This section determines the pressure that brings the maximum zone-centre phonon frequency without LO shift of SrCd3F8 (Pm-3m) to 416.67 cm⁻¹, to within 2.00 cm⁻¹, using PBEsol as implemented in VASP. Calculations are available only at the settings 0, 2, 4, 6 and 8 GPa.

The first run, at 0 GPa, gives 388.94 cm⁻¹.

The result of the first run, made at an end of the range, is too low. Only settings on one side are left, and 4 GPa comes next, giving 406.95 cm⁻¹.

A straight line fitted to the previous two runs crosses the target at about 6.2 GPa. The next calculation uses the closest available setting, 6 GPa, and yields 416.24 cm⁻¹.

This is close enough to the target of 416.67 cm⁻¹, and the search stops.